At which pressure does the volume per atom of GaBPN (P3m1) come to 12.036 Å³, within 0.060 Å³? I settle this with r2SCAN+rVV10 calculations in VASP. The set of settings I can compute is fixed to 0, 2, 4 and 6 GPa, and no other setting can be checked.

Run 1 is at 0 GPa. It gives 13.185 Å³. The last run left the value too high. Given that pressure lowers the volume per atom, the next setting should be 4 GPa. With it I get 12.296 Å³. The linear estimate from the last two runs is about 5.2 GPa. The closest setting is 6 GPa. It gives 12.009 Å³. The result lies within the tolerance. I end the search after three runs.